**The lattice parameter a of W3MoS8 (P-6m2) as a function of pressure**

The task is to find the pressure at which W3MoS8 (P-6m2) has a lattice parameter a of 3.115 Å, to within 0.002 Å. Calculations with SevenNet-0+D3(BJ), run in SevenNet 0.13.0, are used for this. The admissible settings are 0, 1.5, 3 and 6 GPa, and no values between them are computed.

The first run, at 0 GPa, gives 3.154 Å. The current value is too high, and pressure usually shortens the lattice parameters. Accordingly, 3 GPa is chosen next. It gives 3.132 Å. A linear estimate gives about 5.3 GPa. The next run uses the nearest available setting, 6 GPa, and yields 3.116 Å. This agrees with the target of 3.115 Å to within the tolerance, which ends the search after three runs.

In order of execution, the runs described above are as follows.

| pressure (GPa) | a (Å) |
|---|---|
| 0 | 3.154 |
| 3 | 3.132 |
| 6 | 3.116 |